Crystals of three elements screened for a given volume per atom

The question was which of 12 crystals of three elements would give a volume per atom of 21.35 Å³, with a tolerance of 0.90 Å³. Candidates were calculated one after the other with PET-MAD-S 1.6 in UPET.

The following table lists the mean atomic mass, already known for each candidate.

| candidate | structure | mean atomic mass (u) |
|---|---|---|
| InAg6Sn | P4/mmm | 110.1 |
| CuBiTe2 | R3m | 131.9 |
| Li2AuBi | F-43m | 105.0 |
| Zn3Se2S | P3m1 | 64.4 |
| BaHgO2 | R-3m | 92.5 |
| ZrPtSi | Pnma | 104.8 |
| Pb2TeS | P3m1 | 143.5 |
| ZrPN3 | Amm2 | 32.8 |
| Ti3V2N5 | R-3m | 31.6 |
| B6P5N | P31m | 19.5 |
| B2PN | P3m1 | 16.7 |
| La2CdS4 | I-42d | 74.1 |

We used a trend seen in earlier results for crystals of three elements: a higher mean atomic mass mostly went with a larger volume per atom. The first candidate was Ti3V2N5, whose volume per atom came out at 9.16 Å³. With the result too low, we chose BaHgO2, whose mean atomic mass of 92.5 u was higher. Its calculation gave 23.85 Å³. From the last two results, a linear estimate pointed to a mean atomic mass of about 82.1 u. Among the remaining candidates, La2CdS4 was closest, with 74.1 u, and its result was 23.88 Å³. Against expectation from the rule of thumb, the value for La2CdS4 moved away from the target, so other factors besides mean atomic mass played a part. The search was continued. Since the value was too high, the next candidate had a lower mean atomic mass. This was Zn3Se2S, with a mean atomic mass of 64.4 u, and it gave 21.66 Å³. This was the crystal in question, found after four runs.